Task: which of 9 crystals of space group Amm2 has a band gap of 0.67 eV, within 0.10 eV? We calculate the band gap with LDA in CP2K, one candidate at a time. We did not relax the structures with the same method. The relaxation was done before, with rev-vdW-DF2.

For every candidate, the mean atomic mass is known in advance. Here it is.

```
candidate   mean atomic mass (u)
ScBN2                       20.9
AlB2N3                      15.1
B2SbN3                      30.9
AlBN2                       16.5
InBN2                       38.4
Cr3AlCl4O4                  32.4
B7SbN8                      19.3
InB7N8                      18.9
CoNiO4                      30.3
```

This rule holds for crystals of space group Amm2 in earlier results: if the mean atomic mass is higher, the band gap is mostly smaller. It guides the search. We start with AlB2N3. Its band gap comes out as 3.13 eV. The result is too high. Next comes a crystal with a higher mean atomic mass. We take Cr3AlCl4O4 (32.4 u) and get 0.63 eV. The search ends here, after two runs. This is the crystal we looked for.